## Search over the share of N replaced by C for a target bulk modulus in TiN (rock salt)

At which share of N replaced by C does TiN (rock salt) attain a bulk modulus of 287.4 GPa (tolerance 2.0 GPa)? This is addressed with PBEsol calculations performed in the unnamed code. Calculations are available only at the following settings: 0, 25, 50, 75 and 100 %.

The first setting, 0 %, yields 301.6 GPa. With the first result, obtained at the end of the range, exceeding the target, the remaining candidates all lie on one side. 25 % follows and yields 294.6 GPa. A linear fit to the two most recent results places the target near 51 %. At 50 %, the nearest setting available, the result is 286.2 GPa. This agrees with the target within the tolerance. The search ends after three runs.